The task here is to find the biaxial strain in the (100) plane at which AlB2N3 (I-4m2) has a strain normal to the plane of 0.18 %, allowing 0.03 % either way. The calculations use PBEsol in VASP. I can only run the calculation at the following settings: -1, -0.5, +0.5 and +1 %.

A run at +1 % comes first, and it yields -0.30 %. My result is too low at this point. Since a crystal that is stretched in a plane usually gets thinner across it, the next setting should be +0.5 %. It gives -0.16 %. The linear estimate from the last two runs puts the target at about -0.71 %. The nearest setting I can use is -0.5 %, and there I get 0.16 %. This result lies within the tolerance of the target value, so no further run is needed.